We now seek, among 11 crystals with the rutile structure, a crystal with a Young's modulus of 281 GPa, allowing 8 GPa. The Young's modulus is obtained with PET-OMat-S in UPET for one candidate after another.

Previous calculations provide the volume per atom for all candidates. They are shown in the table that follows.

```
candidate  volume per atom (Å³)
NiF2                     11.508
CoGe2                    17.031
RuO2                     10.616
NbO2                     12.283
ZrO2                     13.084
CoF2                     12.114
MnF2                     13.807
FePb2                    24.260
SiO2                      8.050
HfO2                     12.696
TiO2                     10.702
```

Within crystals with the rutile structure, earlier results show a larger volume per atom mostly paired with a lower Young's modulus, and this is what guides the choice here. The search starts with FePb2. Its Young's modulus is 86 GPa. Too low. Following the rule of thumb, we choose CoGe2, whose volume per atom of 17.031 Å³ is smaller, and find 145 GPa. This is too low, so the next candidate should have a smaller volume per atom: CoF2, with a volume per atom of 12.114 Å³. It gives 97 GPa. Against expectation, CoF2 ends up further from the target. The volume per atom is a guide, not a law, and the search continues. To bring the value up, we move to a smaller volume per atom and take SiO2, at 8.050 Å³. The calculation gives 472 GPa. A linear estimate from the last two results places the target near a volume per atom of 10.120 Å³. The closest candidate left is RuO2, with 10.616 Å³. It yields 285 GPa. Since the result is within the tolerance, the search has found its crystal.